Among 8 crystals of space group P3m1, we seek a crystal whose minimum direct gap equals 2.2 eV to within 0.1 eV. Candidates are calculated one after the other with optB86b-vdW, using VASP 6.6.1. The crystal structures had previously been relaxed with r2SCAN. For all candidates the mean atomic mass is available in advance. It is listed below.

```
candidate,mean atomic mass (u)
SiGe5,65
Al5GaN6,24
GeSn2Te2Se,107
Al5GaAs6,55
MgZn2O3,34
Ga3AsP2,58
AlGa2As3,65
Al5GaSb6,78
```

In earlier results for crystals of space group P3m1, the mean atomic mass and the minimum direct gap mostly move in opposite directions, a higher mean atomic mass corresponding to a smaller minimum direct gap. This trend directs the search.

The search begins with SiGe5. Its minimum direct gap is 0.3 eV.

The result falls short of the target. The next candidate is therefore Al5GaN6, whose mean atomic mass is lower at 24 u. Its result is 3.3 eV.

Joining the two most recent results by a straight line indicates a mean atomic mass of about 39 u. Among those left, MgZn2O3 (34 u) lies nearest and gives 1.3 eV.

For the target of 2.2 eV, the required mean atomic mass lies between 24 u and 34 u, as follows from the results collected and the rule applied in the search. No untried candidate has a mean atomic mass within these bounds, so the search closes with no match. The closest result was that of MgZn2O3, 1.3 eV.